**Al2GaB3N6 (Amm2): finding the pressure that gives the wanted volume per atom**

Target: a volume per atom of 10.85 Å³ for Al2GaB3N6 (Amm2), within 0.07 Å³. To get there, the pressure is changed and each run is calculated in CP2K 2026.2 with LDA. The available settings are 0, 1, 2, 3 and 4 GPa, and no others can be run.

First run at 1 GPa: 10.71 Å³.

Pressure lowers the volume per atom. With the value too low, that points to 0 GPa as the next setting. Result: 11.04 Å³. Result: no setting found. The target, 10.85 Å³, lies between what 0 GPa and 1 GPa give. These two are neighbours and both fall outside the tolerance. Of the two, 1 GPa is closer, at 10.71 Å³. A linear estimate places the target near 0.6 GPa.